Finding the strain along [1-100] under uniaxial stress that gives Ti (hcp) a set mean nearest-neighbour distance

At which strain along [1-100] under uniaxial stress does Ti (hcp) reach a mean nearest-neighbour distance of 2.8630 Å, within 0.0007 Å? r2SCAN calculations in the unnamed plane-wave code answer this. The search is restricted to the settings 0, +0.5, +1 and +1.5 %.

A first run at 0 % yields 2.8714 Å. Since the first run, at an end setting, already gave a value that is too high, only one side is left. Next: +0.5 %, giving 2.8675 Å. A linear estimate puts the target at about +1.08 %, so +1 % is next and gives 2.8630 Å. This is within the tolerance of the target, so the search ends.